## Matching a target density within crystals of space group Cm

Among 10 crystals of space group Cm, we look for a density of 5.6 g/cm³, within 0.1 g/cm³, and run MACE-MPA-0 in MACE 0.3.16 on one candidate at a time. The following table lists the mean atomic mass, known beforehand for every candidate.

\begin{tabular}{lr}
\hline
candidate & mean atomic mass (u) \\
\hline
ZrHfNb2O8 & 48.6 \\
In3AsP2 & 80.2 \\
AlGa2InSb4 & 96.0 \\
AlGaInSbN2 & 60.2 \\
W5Si6Ge4 & 91.9 \\
Al2Ga2As3P & 56.1 \\
TaVMoO8 & 41.4 \\
Al5AsP2N2 & 30.0 \\
AlGa2PN2 & 37.6 \\
AlGaSe3 & 66.7 \\
\hline
\end{tabular}

Among crystals of space group Cm, a higher mean atomic mass mostly goes with a higher density, according to earlier results. The search uses this to pick the next candidate. We begin with Al5AsP2N2, which gives 3.1 g/cm³. The result falls short of the target. We therefore pick AlGaInSbN2, whose mean atomic mass is higher at 60.2 u, and obtain 5.6 g/cm³. The search therefore ends with this crystal after two runs.